Screening crystals that contain niobium for a required mean nearest-neighbour distance

This search covers 9 crystals that contain niobium. The goal is a mean nearest-neighbour distance of 2.657 Å within 0.030 Å, and candidates are calculated one after another using PBE in VASP. We already have the mean atomic mass for all candidates, as listed here.

| candidate | mean atomic mass (u) |
|---|---|
| ZrNbSi2 (Pmmm) | 60.08 |
| Nb3O7F (Cmmm) | 37.25 |
| NbAlWN3 (P-6) | 57.62 |
| ZrHfNb2O8 (P-4m2) | 48.63 |
| Nb3Al3N8 (R-3m) | 33.69 |
| Na2TaNbO6 (C2/c) | 41.58 |
| Nb3AlN4 (Pm-3m) | 45.22 |
| TaNbS5 (Cmcm) | 62.02 |
| NbW4Si9Ge (I4mm) | 76.91 |

Among crystals that contain niobium, a higher mean atomic mass has mostly gone with a larger mean nearest-neighbour distance in earlier results, and this guides which candidate to try next.

The calculation for Nb3O7F, our first candidate, returns 1.979 Å. To bring the value up toward the target, we try a higher mean atomic mass. NbW4Si9Ge, at 76.91 u, gives 2.629 Å. This crystal meets the target of 2.657 Å within the tolerance, so it is the one we were looking for, found after two runs.